Among 11 crystals that contain carbon, which one reaches a band gap of 1.50 eV within 0.10 eV? The band gap is calculated for a single candidate at a time, using r2SCAN+rVV10 in the unnamed plane-wave code. From earlier calculations, the mean nearest-neighbour distance of each candidate is already known, and the table below lists these values.

| candidate | structure | mean nearest-neighbour distance (Å) |
|---|---|---|
| Te6H2C7 | P-1 | 1.58 |
| SnC | wurtzite | 2.18 |
| PH2C8OF3 | P-1 | 1.31 |
| TaCrC2 | P4/mmm | 2.16 |
| Hf2GaC | R-3m | 2.42 |
| TaVC2 | P4/mmm | 2.16 |
| Si7GeC8 | R3m | 1.89 |
| Si7C9 | Pmm2 | 1.69 |
| CO2 | Pa-3 | 1.16 |
| CuC6 | P6/mmm | 1.56 |
| H8C16S3 | P2_12_12_1 | 1.25 |

Previous results for crystals that contain carbon point to a simple trend, in which those with a larger mean nearest-neighbour distance mostly have a smaller band gap. The choice of candidates follows this trend. TaVC2 goes first, with a band gap of 0.00 eV. The value is too low. Si7C9 has a smaller mean nearest-neighbour distance, namely 1.69 Å, so it comes next, giving 0.00 eV. To bring the result up, we choose PH2C8OF3, whose mean nearest-neighbour distance is smaller at 1.31 Å. The calculation gives 1.52 eV. At 1.52 eV, the value for PH2C8OF3 meets the target of 1.50 eV, and we stop after three runs.